Search over pressure for a chosen change in volume per atom of MgO (rock salt)

At which pressure does the change in volume per atom of MgO (rock salt) come to -1.6 %, within 0.1 %? This was answered with r2SCAN calculations in VASP 6.6.1. Runs were possible only at 1.5, 3, 4.5 and 6 GPa.

Run 1 was made at 4.5 GPa and gave -2.4 %. One run below the target left the direction open, so the next was made at 6 GPa. It gave -3.2 %. The last two results, joined by a straight line, pointed to about 3.0 GPa. The nearest setting was 3 GPa, which gave -1.6 %. That met the target of -1.6 % within the tolerance, which closed the search.